# Crystals that contain germanium with a specified band gap

Which of the 12 crystals that contain germanium has a band gap of 2.065 eV, to within 0.100 eV? Calculations with r2SCAN+D3(BJ) in GPAW answer this, taking one candidate at a time. Before the calculations reported here, each structure was relaxed using r2SCAN.

The following table gives the known mean atomic mass of all candidates.

```
candidate          structure  mean atomic mass (u)
Si2GeSnO8                 C2                 31.29
Ge3Sn5                    Cm                101.43
Si6GeC5                 P31m                 25.10
SiGe2Sn                   Cm                 73.01
Ge5SnN8                   Pm                 42.42
GePb6C5                 P31m                114.66
LiAgGeS3                P2_1                 47.27
SrZn2Ge2              I4/mmm                 72.73
GeSn               NiAs type                 95.67
Zn2Si2GeO8              C2/m                 29.81
KGeI3       cubic perovskite                 98.49
GeO2                   Fd-3m                 34.88
```

For crystals that contain germanium, earlier results indicate that the band gap is mostly smaller where the mean atomic mass is higher. The search uses this as a guide.

The first candidate is KGeI3, with a band gap of 0.476 eV. Too low. Next: SrZn2Ge2, with a lower mean atomic mass (72.73 u). Result: 0.000 eV. Deviation: the result for SrZn2Ge2 lies further from the target, although its mean atomic mass suggested otherwise. The mean atomic mass is not decisive by itself. The search is continued. Since the value lies below the target, Zn2Si2GeO8 is chosen for its lower mean atomic mass of 29.81 u. It yields 2.840 eV. A straight line through the last two results puts the target at a mean atomic mass of about 41.52 u. Of the crystals left, Ge5SnN8 comes nearest, with 42.42 u, and gives 2.063 eV. This is the crystal sought. The search is complete after four runs.